Worked example: the share of S replaced by Se at which VCu3S4 (P-43m) reaches a given density

Here the share of S replaced by Se is varied until the density of VCu3S4 (P-43m) lies within 0.1 g/cm³ of 4.8 g/cm³. Every run uses PBE and the program VASP 6.6.1. We are restricted to the settings 0, 25, 50, 75 and 100 %, since runs are possible at these and at no others.

The first run, at 25 %, gives 4.2 g/cm³. Too low so far. To learn which way the value moves, we add a run at 0 %, which yields 3.8 g/cm³. The last step went the wrong way, so the next run is on the other side, at 50 %. It gives 4.5 g/cm³. A straight line through the last two runs reaches the target at about 71 %. The nearest available setting is 75 %, which gives 4.8 g/cm³. That result is close enough to the target of 4.8 g/cm³, and the search ends after four runs.

Below, the runs just described are set out in the order in which they were carried out.

<table>
<tr><th>share replaced (%)</th><th>density (g/cm³)</th></tr>
<tr><td>25</td><td>4.2</td></tr>
<tr><td>0</td><td>3.8</td></tr>
<tr><td>50</td><td>4.5</td></tr>
<tr><td>75</td><td>4.8</td></tr>
</table>